# Crystals of four elements screened for band gap

Among 12 crystals of four elements, I searched for one with a band gap of 0.9 eV, within 0.1 eV. The calculations used SCAN in GPAW, one candidate per run. The geometries come from an earlier relaxation with r2SCAN. That is not the method behind the values here. For all candidates, the mean atomic mass is known beforehand:

| candidate | structure | mean atomic mass (u) |
|---|---|---|
| Al4SbAsP2 | P-42m | 46 |
| AlGaB4N6 | Pm | 19 |
| ZrTi2GeO8 | Pm | 32 |
| KScSn2O6 | Amm2 | 42 |
| Ge6Te3Se2S | C2/m | 84 |
| InBAsN | P3m1 | 54 |
| Sr2ZrHfO6 | Fm-3m | 54 |
| ScTaPb2O6 | Fm-3m | 74 |
| ScAg2BiS4 | P2/m | 75 |
| Hf2Ta2NbC5 | Imm2 | 87 |
| HfNbW2Si4 | Pmm2 | 94 |
| Li3TaSe3S | R3m | 59 |

The choice was guided by earlier results for crystals of four elements. In those, a higher mean atomic mass mostly came with a smaller band gap. The search began with ScTaPb2O6. That gives 2.9 eV. The result is above the target. I moved to a crystal with a higher mean atomic mass, HfNbW2Si4 with 94 u. It comes out at 0.0 eV. From the last two runs, a linear estimate gives a mean atomic mass of roughly 88 u. Hf2Ta2NbC5 has 87 u, the nearest of those left. The result is 0.0 eV. This falls short. ScAg2BiS4 has a lower mean atomic mass, 75 u, so I tried it next. It gives 0.9 eV. This is the one. The search among the crystals stops here.